Searching among crystals that contain silicon for a chosen density

We look for a crystal with a density of 11.82 g/cm³, within 0.40 g/cm³, among 13 crystals that contain silicon, calculating one candidate after another with MACE-MPA-0 in MACE.

The table below gives the mean atomic mass, already known, for each of the candidates.

| candidate | mean atomic mass (u) |
|---|---|
| ZrNiSi4 (R-3m) | 43.7 |
| DyTiSi (P4/nmm) | 79.5 |
| Y5Si3C (P6_3/mcm) | 60.1 |
| SiGeS4 (P2_1) | 38.2 |
| PdPt3Si2Ge2 (Pm) | 111.6 |
| Si13Ge (R3m) | 31.3 |
| NiPtSi (P-62m) | 94.0 |
| NiPd5Si3 (Amm2) | 75.0 |
| Li2Ga2SiGe3O12 (P1) | 29.6 |
| NbW2Si6 (C2/m) | 69.9 |
| CoPtSi2 (P2_1) | 77.5 |
| Zr2NbSiO8 (Cmmm) | 36.0 |
| FeCoSi4 (R-3m) | 37.9 |

Looking at earlier results for crystals that contain silicon, a higher mean atomic mass generally comes with a higher density. This trend, limited to crystals that contain silicon, shapes the search.

The first candidate is Zr2NbSiO8, with a density of 5.15 g/cm³. Too low, so we turn to a higher mean atomic mass, choosing NiPtSi (94.0 u), which gives 11.74 g/cm³. With that result, the search has found its crystal, after two runs.